# Which of the crystals of space group P3m1 meets the Debye temperature requirement

The goal is a Debye temperature of 801.9 K, within 20.0 K, and the candidates are 14 crystals of space group P3m1. Calculations with r2SCAN in the unnamed code are done for one candidate at a time.

Earlier calculations give the volume per atom of each candidate, as listed below.

```
candidate    volume per atom (Å³)
Cd3TeSeS                    29.65
HfTa2SiC4                   13.51
TiNb2MoN4                   10.36
AlB2SbP2                    16.82
CdHg2Se3                    29.32
TiSiC2                      11.69
HfAl2W3C2                   13.86
AlGaBAs3                    19.80
CuPtIrRu                    13.86
Ta2NbVC2                    13.17
Al3GaIn2As6                 24.65
ZnCdO2                      13.91
MgSiN2                      10.81
CsScWMoO8                   19.95
```

Since earlier results for crystals of space group P3m1 mostly pair a larger volume per atom with a lower Debye temperature, the volume per atom of each candidate serves as a guide to its Debye temperature.

The search begins with AlGaBAs3. Its Debye temperature is 421.0 K. The result is below the target. We therefore move to a crystal with a smaller volume per atom, namely TiNb2MoN4 (10.36 Å³), which gives 788.2 K. This crystal meets the requirement, and the search ends here.